Question: which of 11 crystals with the Heusler structure has a bulk modulus of 205.7 GPa, within 6.0 GPa? The bulk modulus is calculated for one candidate at a time, with MACE-MPA-0 in MACE. Known mean nearest-neighbour distance values for the candidates, from earlier calculations:

| candidate | mean nearest-neighbour distance (Å) |
|---|---|
| NaLi2Pb | 3.0615 |
| Zn2AgAu | 2.7533 |
| MnRu2Sn | 2.7065 |
| NbAl2Ni | 2.6349 |
| AlCu2Ag | 2.6374 |
| VAlFe2 | 2.4793 |
| VRuGe2 | 2.6416 |
| Al2NiW | 2.5967 |
| GaFeCo2 | 2.4839 |
| TiFeCo2 | 2.5173 |
| LiGa2Ag | 2.7970 |

For crystals with the Heusler structure, earlier results link a larger mean nearest-neighbour distance with a lower bulk modulus in most cases. Candidates are picked with this in mind. Starting with NaLi2Pb, the bulk modulus comes out at 28.7 GPa. The result lies below the target. The next candidate therefore has a smaller mean nearest-neighbour distance: Al2NiW, at 2.5967 Å, which gives 185.1 GPa. On a linear estimate, the required mean nearest-neighbour distance is about 2.5355 Å. The nearest remaining crystal, TiFeCo2 with 2.5173 Å, gives 177.9 GPa. TiFeCo2 does not fit the trend and moves the value away from the target. The mean nearest-neighbour distance cannot be the whole story. To bring the value up, VAlFe2 is chosen (mean nearest-neighbour distance 2.4793 Å, smaller). Result: 220.9 GPa. Drawing a straight line through the two latest points gives a mean nearest-neighbour distance of roughly 2.4927 Å. GaFeCo2, with 2.4839 Å, is nearest and yields 209.7 GPa. Close enough to 205.7 GPa, so this crystal is the answer. Stopped after five runs.